We searched for the biaxial strain in the (110) plane that gave Ga4AsPN2 (I-42m) a volume per atom of 16.33 Å³, within 0.05 Å³. The calculations used r2SCAN in VASP. The answer had to come from runs at 0, +1, +2 and +3 %. Those were the only settings allowed.

We started at +2 %. The result was 16.46 Å³.

So far the result was too high. It is known that stretching a crystal usually gives it more volume. That pointed to +1 % as the next setting. The run gave 16.21 Å³. We stopped here. The neighbours +1 % and +2 % gave results on either side of the target of 16.33 Å³, but both fell outside the tolerance. The closer was +1 %, at 16.21 Å³. Interpolating linearly between them gave roughly +1.5 %.